The task is to determine the biaxial strain in the (001) plane that brings the density of ZnIn2Se4 (I-4) to 5.43 g/cm³ within 0.01 g/cm³. All runs use PBEsol in VASP. Only the settings 0, +0.75, +1.5 and +2.25 % can be run.

A first calculation at +1.5 % returns 5.39 g/cm³. Value so far: too low. Known behaviour: stretching a crystal usually lowers its density. Next setting: +0.75 %, result 5.43 g/cm³. The target of 5.43 g/cm³ is met within tolerance, and the search stops here.